Goal: find one of 12 crystals that contain oxygen with a mean nearest-neighbour distance of 2.263 Å, within 0.020 Å. Candidates are calculated one by one with PBE in the unnamed code. Candidates and their known mean atomic mass:

```
candidate         structure  mean atomic mass (u)
SiGeSnO6                 P1                  35.0
Ba3HfSn2O9           P4/mmm                  64.8
Li2TaPO6                R-3                  32.2
Ba3ZrHf2O9            P-3m1                  66.9
Sr2MgReO6             Fm-3m                  48.2
Zr2TiO6               P-3m1                  36.3
NaZr2HO5                 Cm                  31.8
MgO             zinc blende                  20.2
NaLi3Nb2Sb2O12           R3                  33.3
MgZn5Al3GaO12            Cm                  31.5
Mg3ZnO4              P4/mmm                  25.3
MgZr4ZnO10             Amm2                  38.4
```

The search relies on a rule for crystals that contain oxygen. From earlier results, those with a higher mean atomic mass mostly show a larger mean nearest-neighbour distance.

1. First we calculate Mg3ZnO4. The mean nearest-neighbour distance is 2.126 Å.
2. This is too low. So a crystal with a higher mean atomic mass is next: SiGeSnO6, with 35.0 u. It gives 1.715 Å.
3. The result for SiGeSnO6 moved away from the target, against the rule of thumb. So mean atomic mass is not all that counts. The search goes on. Since the result falls short of the target, the next candidate should have a higher mean atomic mass. Ba3ZrHf2O9 is chosen (66.9 u), and 2.279 Å is obtained.

This crystal meets the target of 2.263 Å. The search ends here.